We searched for the pressure that gave Si3Ge2SnN8 (Pm) a minimum optical phonon frequency of 74.4 cm⁻¹, within 2.0 cm⁻¹. The calculations used r2SCAN in the unnamed plane-wave code. The available settings were 0, 5, 10 and 15 GPa. No others could be used.

A first run at 0 GPa came out at 87.0 cm⁻¹. The first run had used the setting at one end of the range. Its result was too high. Only settings on one side were left. The next was 5 GPa. It gave 83.7 cm⁻¹. We drew a straight line through the last two results. It hit the target near 19.1 GPa. We ran the closest setting, 15 GPa, and got 70.2 cm⁻¹. Fitting a straight line to the last two points gave about 11.9 GPa. At 10 GPa, the nearest available setting, the value was 78.2 cm⁻¹. Results for the neighbouring settings 10 GPa and 15 GPa bracketed the target of 74.4 cm⁻¹. Neither was close enough. The best was 10 GPa, with 78.2 cm⁻¹. A straight line between the two results hit the target at about 12.4 GPa. No setting was found.